On the biaxial strain in the (11-20) plane at which SiC (P3m1) attains a set in-plane stress

At which biaxial strain in the (11-20) plane does the in-plane stress of SiC (P3m1) come to −10.4 GPa, within 1.0 GPa? Calculations with PET-MAD-S 1.6, run in UPET 0.3.1, are used to answer this. Only the settings -2, -1, +1 and +2 % can be used for runs.

The search begins at +1 %, which gives 4.9 GPa. The value so far is too high. Since more stretching needs more tensile stress, −1 % was run next. It gave −5.2 GPa.

A straight line through the two latest results meets the target at about −2.0 %. The setting −2 % is taken as nearest and gives −10.6 GPa. With this, the target of −10.4 GPa is matched within the tolerance. The search ends here.